# Which pressure brings the volume per atom of Ba2FePbO6 (Fm-3m) to a set value

The task is to find the pressure at which the volume per atom of Ba2FePbO6 (Fm-3m) reaches 13.523 Å³, within 0.050 Å³. We answer it with PBEsol+U calculations in VASP. Here the available settings are 0, 3, 6, 9 and 12 GPa, and results exist for no others.

At 0 GPa, the first run gives a value of 13.802 Å³.

As the value we have is too high, we use the fact that pressure lowers the volume per atom to decide where to go next. This points to 3 GPa, for which the calculation gives 13.522 Å³. This meets the target of 13.523 Å³ within the tolerance, which ends the search.